# The minimum direct gap of Ge2PBr (single layer) as a function of biaxial strain in its plane

For Ge2PBr (single layer), we need the biaxial strain in its plane at which its minimum direct gap comes to 1.699 eV within 0.005 eV. We find it with HSEsol runs in VASP. Prior to these calculations, each structure was relaxed using PBEsol. Any run has to use one of -2, -1, 0, +1 and +2 %.

First, at -1 %: 1.729 eV. This lies above the target. A second run at -2 % sets the direction and gives 1.759 eV.

Drawing a straight line through the last two points puts the target near 0.0 %. We run the closest available setting, 0 %, and get 1.701 eV. That is close enough to the target of 1.699 eV, and the search stops here.